The aim is to find which of 8 crystals that contain niobium has a band gap of 2.76 eV, to within 0.10 eV. The band gap is calculated for one candidate at a time with M11-L in VASP 6.6.1. The crystal structures were relaxed beforehand with r2SCAN.

Known values of mean atomic mass for the candidates are as follows.

```json
[
  {"candidate": "NbMo (Cmmm)", "mean atomic mass (u)": 94.4},
  {"candidate": "NbMo (CsCl type)", "mean atomic mass (u)": 94.4},
  {"candidate": "KNaNb2O6 (R3m)", "mean atomic mass (u)": 34.4},
  {"candidate": "KLiNb2O6 (R3m)", "mean atomic mass (u)": 32.8},
  {"candidate": "CsKNb2O6 (R3m)", "mean atomic mass (u)": 45.4},
  {"candidate": "NbS (I4_1md)", "mean atomic mass (u)": 62.5},
  {"candidate": "NbMo (R-3m)", "mean atomic mass (u)": 94.4},
  {"candidate": "RbKNb2O6 (R3m)", "mean atomic mass (u)": 40.6}
]
```

Candidates are picked using a trend seen in earlier results for crystals that contain niobium, where a higher mean atomic mass mostly goes with a smaller band gap.

1. NbS is tried first and gives 0.00 eV.
2. This is too low, so a crystal with a lower mean atomic mass is tried next: KLiNb2O6, whose mean atomic mass is 32.8 u. It gives 2.97 eV.
3. A linear estimate from the last two results points to a mean atomic mass of roughly 34.9 u. The closest remaining candidate is KNaNb2O6, at 34.4 u, which gives 2.73 eV.

With this result the crystal sought has been found, and the search ends.